The question was at which strain along [100] under uniaxial stress the density of CdAg2Sn (Pm) would reach 9.550 g/cm³, within 0.004 g/cm³. Calculations with PBEsol in VASP were used to answer it. Only the settings -1.5, 0, +1.5 and +3 % were open to calculation.

The first run, at 0 %, gave 9.524 g/cm³.

Because stretching a crystal usually lowers its density, and the value up to this point was too low, -1.5 % was taken as the next setting. It yielded 9.549 g/cm³. Since the value was within the tolerance, the search concluded, having required two runs in all.